Our search covers 11 films with (010) faces that contain tellurium. The target is a density of states near the Fermi level of 0.53 states/eV per atom with a tolerance of 0.03 states/eV per atom. Each step is one calculation with PBEsol in the unnamed plane-wave code.

The mean nearest-neighbour distance of each candidate has been calculated before. These results are collected below.

```
candidate       crystal structure                    film  mean nearest-neighbour distance (Å)
NbTe2(010)                   C2/m                   5.4 Å                                 2.68
Co3Te4Se2(010)                  –  9 Å, Se at the surface                                 2.43
V2SbTeS(010)               P2_1/m                   9.9 Å                                 2.42
Ag2Te(010)                 P2_1/c                   8.8 Å                                 2.72
Nb2Te3(010)                  C2/m                   7.3 Å                                 2.69
Cu2GeTe3(010)                Imm2                   6.3 Å                                 2.50
PtTeSe(010)                    Cm                   7.8 Å                                 2.51
In2Te(010)                   C2/m                  10.9 Å                                 2.98
CoTe2(010)                   Pnnm                  15.5 Å                                 2.48
Cu2SnTe3(010)                Imm2                   6.4 Å                                 2.54
Co3Te4S2(010)                   –   9 Å, S at the surface                                 2.37
```

Earlier results for films with (010) faces that contain tellurium show that those with a larger mean nearest-neighbour distance mostly have a lower density of states near the Fermi level. We use this to guide the choice.

The first candidate is V2SbTeS(010), which gives 0.70 states/eV per atom. We are above the target, so the next crystal should have a larger mean nearest-neighbour distance. Cu2SnTe3(010) fits, with 2.54 Å, and gives 0.15 states/eV per atom. Following the straight line through the last two results leads to a mean nearest-neighbour distance near 2.46 Å. The best match left is CoTe2(010), at 2.48 Å. Its value is 0.51 states/eV per atom. This is within the tolerance of the target, so this crystal is the one we were looking for.